The task is to find the biaxial strain in the (0001) plane at which Al2GaAs3 (P3m1) has a volume per atom of 24.030 Å³. A deviation of 0.090 Å³ is allowed. Each run uses PBE in VASP. Settings in between cannot be run. The allowed settings are -2.4, -1.2, 0, +1.2 and +2.4 %.

We start at −1.2 %. The result is 23.190 Å³. The result so far is too low. We know that stretching a crystal usually gives it more volume. So the next run uses +1.2 %. It gives 24.059 Å³.

The search ends here. At +1.2 % the value is 24.059 Å³, which meets the target of 24.030 Å³. It took two runs. The runs can be interpolated. Exactly 24.030 Å³ then corresponds to about +1.12 %.